**A wanted volume per atom among crystals that contain sulfur**

The search is among 10 crystals that contain sulfur. The target is a volume per atom of 14.1 Å³, within 0.4 Å³. Calculations are made singly, with PET-OMat-S in UPET 0.3.1. The mean atomic mass is already known for each candidate. It is listed below.

| candidate | mean atomic mass (u) |
|---|---|
| Zr3S4 (Cmmm) | 57.4 |
| Cu2ZnSnS4 (P-42m) | 54.9 |
| MgCdC2S6 (R-3) | 35.3 |
| Cd4TeS3 (Pmm2) | 84.2 |
| ZrWSn2S8 (C2/m) | 64.1 |
| Ti2NiS4 (C2/m) | 40.4 |
| ZnCd3Se2S2 (Cmm2) | 78.1 |
| LiCuS (half-Heusler) | 34.2 |
| CdS (wurtzite) | 72.2 |
| Ag2SeS (R-3m) | 81.7 |

Earlier results for crystals that contain sulfur show that those with a higher mean atomic mass mostly have a larger volume per atom. This is used to guide the choice. The first candidate is Cd4TeS3. Its volume per atom comes out as 28.4 Å³. The result is too high. A lower mean atomic mass is therefore sought. LiCuS is chosen (34.2 u), and it gives 14.2 Å³. This crystal is accordingly the one looked for, and no further crystals are examined.